The task is to find which of 8 crystals that contain cadmium has a band gap of 1.75 eV, give or take 0.07 eV. Each candidate is calculated in turn with rVV10, using VASP. The atomic positions and cell shapes come from an earlier relaxation with PBEsol, a different method from the one used for the values themselves. The following table shows the mean atomic mass of each candidate, a property available before the search begins.

\begin{tabular}{lr}
\hline
candidate & mean atomic mass (u) \\
\hline
Cd2SnO4 (spinel) & 58 \\
Mg2CdO3 (Immm) & 35 \\
CdAuPd6 (P4/mmm) & 118 \\
HgCdTe2 (R3m) & 142 \\
Rb2CdPbCl6 (P4/mmm) & 70 \\
Rb2CdPbI6 (P4/mmm) & 125 \\
ZnCdC2O6 (R-3) & 30 \\
Mn2CdSi (P4/mmm) & 63 \\
\hline
\end{tabular}

In earlier results for crystals that contain cadmium, the mean atomic mass and the band gap have mostly moved in opposite directions, so that a higher mean atomic mass meant a smaller band gap. The search follows this trend.

The first candidate is HgCdTe2, whose band gap comes out at 0.00 eV. Too low, so we move to a lower mean atomic mass. The choice is Rb2CdPbCl6, whose mean atomic mass is 70 u, and its result is 1.00 eV. The last result lies below the target, which calls for a lower mean atomic mass. The candidate Mg2CdO3, at 35 u, yields 1.75 eV. This is close enough to the target of 1.75 eV, so this crystal is the one the search was looking for, found after three runs.